The task is to find the biaxial strain in the (0001) plane at which the mean nearest-neighbour distance of WS2 (R3m) reaches 2.428 Å, within 0.002 Å. PET-MAD-S 1.6+D3(BJ) calculations in UPET 0.3.1 provide the answer. The setup permits calculations at -2.4, -1.2, 0, +1.2 and +2.4 % and at no other settings.

The search begins at +1.2 %, which gives 2.417 Å. The current result is too low, and stretching a crystal usually moves its atoms apart. The search therefore tries +2.4 % next and obtains 2.428 Å. That meets the target of 2.428 Å within the tolerance, and the search stops.